Using r2SCAN+D3(BJ) in VASP, we determine at which number of layers the minimum direct gap of SnS2 (CdI2 type) comes to 2.062 eV, within 0.005 eV. All structures were first relaxed with PBE+D3(BJ). Only then were the listed properties calculated, with a different method. The runs were limited to 1, 2, 3 and 5 layers, and any answer has to be chosen from among these settings.

The first run, at 5 layers, gives 1.990 eV. Run one used an extreme setting and fell short of the target. With only one direction left to try, 3 layers came next and gave 2.051 eV. The direction was right but the step too short. A run further on, at 1 layer, gives 2.161 eV. With the target bracketed by the runs at 1 layer and 3 layers, the next setting is 2 layers, between them. This gives 2.063 eV. The value is within the tolerance, which completes the search after four runs.